Crystals that contain thorium screened for a target maximum zone-centre phonon frequency without LO shift

Target: maximum zone-centre phonon frequency without LO shift of 178.5 cm⁻¹, within 30.0 cm⁻¹, among 8 crystals that contain thorium. Method PET-MAD-S 1.6, program UPET, one candidate per run.

Values of mean nearest-neighbour distance for the candidates are known from earlier calculations and are given in the following table.

```
candidate          mean nearest-neighbour distance (Å)
Th3Al2 (P4/mbm)                                   3.00
ThPt2Si2 (I4/mmm)                                 2.58
ThCu2Si2 (P4/nmm)                                 2.54
ThCd3 (P6_3/mmc)                                  3.15
ThCu2Ge2 (I4/mmm)                                 2.58
ThTiB4 (Cmmm)                                     2.06
ThMoB4 (Cmmm)                                     2.04
Th2Ag (I4/mcm)                                    3.11
```

The selection was guided by earlier results for crystals that contain thorium, according to which those with a larger mean nearest-neighbour distance mostly have a lower maximum zone-centre phonon frequency without LO shift.

For ThPt2Si2, taken first, the maximum zone-centre phonon frequency without LO shift is found to be 428.1 cm⁻¹.

To bring the value down, Th3Al2 is calculated (mean nearest-neighbour distance 3.00 Å, larger): 306.0 cm⁻¹.

This is too high, so a crystal with a larger mean nearest-neighbour distance is taken next: ThCd3, with 3.15 Å. It gives 143.8 cm⁻¹.

From a straight line through the latest two points, a mean nearest-neighbour distance of about 3.12 Å is expected. Th2Ag (3.11 Å) is calculated next: 166.8 cm⁻¹.

The crystal sought is therefore this one. No further candidates were examined.